Our task is to find the biaxial strain in the (001) plane that brings the density of Sr3Ru2O7 (I4/mmm) to 6.19 g/cm³, within 0.01 g/cm³. Each trial is a calculation with r2SCAN, run in VASP 6.6.1. The available settings are limited to -2.4, -1.6, -0.8 and 0 %. Other settings cannot be computed.

We start at 0 %. The result is 6.05 g/cm³. Here the result is too low. Since stretching a crystal usually lowers its density, we can tell where to look rather than guess. The next run uses -0.8 %, and it yields 6.12 g/cm³. The last two runs define a straight line. It meets the target at about -1.60 %, so we take the nearest setting, -1.6 %. The result is 6.19 g/cm³. This is within the tolerance of the target, so the search ends after three runs.